Goal: the pressure at which the net spin moment per atom of CrInFeCu (P4mm) reaches 1.14 μB, within 0.01 μB. Calculations with PBEsol in VASP answer this. The available settings are limited to 0, 2, 4 and 8 GPa.

The first run, at 0 GPa, gives 1.26 μB. Result of the first run: too high, at the end of the range of settings. The search therefore continues on the one remaining side, with 2 GPa, which gives 1.22 μB.

The step helped but fell short, so we go further, to 8 GPa, which gives 1.14 μB. That lies within tolerance of the target of 1.14 μB. The search ends after three runs.